**Locating a crystal with a set formation energy among crystals that contain selenium**

Which of 9 crystals that contain selenium has a formation energy of −0.35 eV/atom, within 0.03 eV/atom? Candidates are run in turn with PBE+D3(BJ) in the unnamed plane-wave code.

Starting point: volume per atom per candidate, from earlier calculations.

\begin{tabular}{lr}
\hline
candidate & volume per atom (Å³) \\
\hline
Bi4SeS5 (Pm) & 25.96 \\
ZrSnSe2S2 (P3m1) & 23.78 \\
GaSe (P6\_3mc) & 24.50 \\
ZrHf2VSe8 (P-3m1) & 22.90 \\
Bi3Se4 (R-3m) & 28.31 \\
Nb2W2Se7S (P3m1) & 20.17 \\
Ti2VSe2S4 (P3m1) & 18.27 \\
PdPtSe4 (P2/m) & 19.55 \\
YTaTe2Se2 (P-6m2) & 26.19 \\
\hline
\end{tabular}

The choice of candidates follows a trend seen earlier for crystals that contain selenium. Where the volume per atom is larger, the formation energy is mostly higher as well.

The search begins with Nb2W2Se7S, for which the result is −0.73 eV/atom.

The result is too low. GaSe, with a larger volume per atom (24.50 Å³), follows and gives −0.56 eV/atom.

Below target. The next candidate, YTaTe2Se2, has a larger volume per atom of 26.19 Å³ and returns −0.72 eV/atom.

YTaTe2Se2 deviates from the expected trend: its value moved away from the target. Volume per atom alone does not determine the outcome. Continuing. Since the result is below target, Bi3Se4 is chosen for its larger volume per atom of 28.31 Å³. It gives −0.33 eV/atom.

The search ends here with this crystal. Total: four runs.